Which of 13 crystals of space group I4/mmm has a Fermi velocity of 3.945 ×10⁵ m/s, within 0.300 ×10⁵ m/s? The Fermi velocity is calculated for one candidate at a time, with PBEsol in GPAW. The table below shows the volume per atom for each candidate. The values come from earlier calculations.

| candidate | volume per atom (Å³) |
|---|---|
| Mn3Ga | 12.060 |
| ZrGa3 | 16.901 |
| PdIr2 | 14.237 |
| AgSn2 | 22.784 |
| TiW2 | 15.614 |
| ZrAl3 | 17.067 |
| VSi2 | 12.609 |
| Al2W | 15.153 |
| AuSn2 | 22.883 |
| AlHg3 | 21.861 |
| TiGe2 | 15.739 |
| HfNi2 | 13.695 |
| TiGa3 | 15.350 |

For crystals of space group I4/mmm, earlier results link the volume per atom and the Fermi velocity. A larger volume per atom mostly means a higher Fermi velocity. The choice of candidates follows this rule.

1. For AgSn2, the first candidate, the calculated Fermi velocity is 9.803 ×10⁵ m/s.
2. The value exceeds the target. TiGe2, whose volume per atom is smaller at 15.739 Å³, is calculated next. It gives 4.339 ×10⁵ m/s.
3. A straight line through the last two points suggests a volume per atom of about 15.231 Å³. The candidate left that comes nearest is Al2W, with 15.153 Å³. It gives 3.766 ×10⁵ m/s.

The result is close enough to the target of 3.945 ×10⁵ m/s. This crystal is the answer, found after three runs.